Finding the shear strain ε_xy at which SrTiO3 (cubic perovskite) reaches a given band gap

In this example, the shear strain ε_xy is sought at which the band gap of SrTiO3 (cubic perovskite) reaches 1.77 eV, within 0.01 eV. The question is answered by calculations with PBEsol in the unnamed code. Calculations can be run only at the following settings: 0, +0.33, +0.67, +1, +1.33 and +1.67 %.

The first run is made at 0 %, and a value of 1.85 eV is obtained. A value that is too high was found at the first setting, which lies at the edge of the available range. All remaining candidates are on one side of it. +0.33 % is therefore chosen, and the result is 1.84 eV.

The target has not yet been reached, although the last step went the right way. A run further on, at +0.67 %, gives 1.82 eV. The next setting is found with a straight line through the last two runs, which meets the target at about +1.52 %. At +1.67 %, the nearest setting available, a value of 1.77 eV is obtained. The required accuracy has been reached, and the search is finished with four runs.